The question addressed here is which biaxial strain in the (100) plane gives BaTiO3 (Amm2) an in-plane stress of -1.269 GPa, with a tolerance of 0.300 GPa. The answer is obtained from SevenNet-l3i5 calculations in SevenNet. Calculations are available only at the following settings: -2.4, -1.2, +1.2 and +2.4 %.

The first run, at +1.2 %, gives 1.147 GPa. At this stage the result is too high. It is known that more stretching needs more tensile stress. The search therefore moves to -2.4 %, where the calculated value is -3.366 GPa.

The straight line through the two latest results crosses the target at about -0.7 %. Accordingly, the next run is made at -1.2 %, the closest available setting. It gives -1.467 GPa. This result is within the tolerance, and the search ends after three runs.

For reference, all runs described above are summarised below in chronological order.

| strain (%) | in-plane stress (GPa) |
|---|---|
| 1.2 | 1.147 |
| -2.4 | -3.366 |
| -1.2 | -1.467 |